# A target band gap among crystals that contain phosphorus

Which of 11 crystals that contain phosphorus reaches a band gap of 0.40 eV, within 0.06 eV? To answer this, the band gap is computed with PBEsol in CP2K 2026.2 for one candidate at a time. A prior relaxation with PBE provided the crystal structures on which these calculations are based. Already known for every candidate, the mean atomic mass is given in the following table.

```
candidate          mean atomic mass (u)
K2NaAlP2 (Ibam)                    31.7
In2SbP (Cm)                        95.6
TaNb3P4 (Pmm2)                     72.9
GaInP2 (Pca2_1)                    61.6
B6P5N (P31m)                       19.5
B3PN2 (Cmc2_1)                     15.2
Li2NbPS6 (R3)                      33.0
Ta2AsP (Imm2)                     116.9
Ta2AsP (P-6m2)                    116.9
Co2ReWP2 (Pmn2_1)                  91.6
In3B3As2P4 (Cm)                    54.2
```

The choice is guided by earlier results for crystals that contain phosphorus, where the band gap is mostly smaller when the mean atomic mass is higher.

Beginning with In3B3As2P4, the workflow obtains a band gap of 0.00 eV.

With the last result too low, K2NaAlP2 is chosen next for its lower mean atomic mass of 31.7 u. Its calculation gives 1.38 eV.

With the last result too high, Li2NbPS6 is chosen next for its higher mean atomic mass of 33.0 u. Its calculation gives 0.90 eV.

After three runs, the workflow stops without a crystal that meets the target of 0.40 eV. The results and the search rule both point to a mean atomic mass between 33.0 u and 54.2 u, but no candidate left untried lies there. Of the crystals computed, In3B3As2P4 came nearest, with 0.00 eV.